Candidates among crystals that contain fluorine with a prescribed band gap

Here the aim was a band gap of 9.294 eV, within 0.100 eV, among 11 crystals that contain fluorine. Each candidate was calculated in turn at the PW91 level in FLEUR. Each structure had been relaxed with PBEsol before the present calculations.

Each candidate's mean atomic mass, known in advance, appears in the table below.

```
candidate   structure  mean atomic mass (u)
Sr3CaF8         Pm-3m                 37.91
Cd2NF            R-3m                 64.46
PbF2         fluorite                 81.73
NaF         rock salt                 20.99
ScF3        ReO3 type                 25.49
SrPbF4           R-3m                 61.80
Ba2Na2H3F3      P-4m2                 38.07
LiF         rock salt                 12.97
KF          rock salt                 29.05
CsF         rock salt                 75.95
Cs2TiF6         P-3m1                 47.52
```

For crystals that contain fluorine, earlier results indicate that the band gap is mostly smaller where the mean atomic mass is higher. This served as a guide in the search.

With Cs2TiF6 as the first candidate, the band gap is 5.062 eV. Next, LiF was chosen for its lower mean atomic mass of 12.97 u, since the previous value was too low. It yields 9.257 eV. This crystal is therefore the one sought, and the search ended after two runs.